**The maximum lasting d-shell moment of AlNiCu3 (Cm) as a function of share of Cu replaced by Ag**

The question is at which share of Cu replaced by Ag the maximum lasting d-shell moment of AlNiCu3 (Cm) reaches 0.24 μB, within 0.01 μB. Calculations with PBEsol+DMFT in w2dynamics answer it. The crystal structures had been relaxed beforehand with r2SCAN. The calculations assume a paramagnet at 600 K. Calculations are available only at 0, 50, 83.3 and 100 %, so the answer must be chosen from these settings.

At 50 %, the starting point, the result is 0.40 μB. The result lies above the target, but one run cannot tell which way the setting should move. A run at 83.3 % gives 0.42 μB. The change took the value further from the target, so the next setting, 0 %, lies on the other side. It yields 0.24 μB. The target of 0.24 μB is thereby reached within the tolerance, after three runs in total.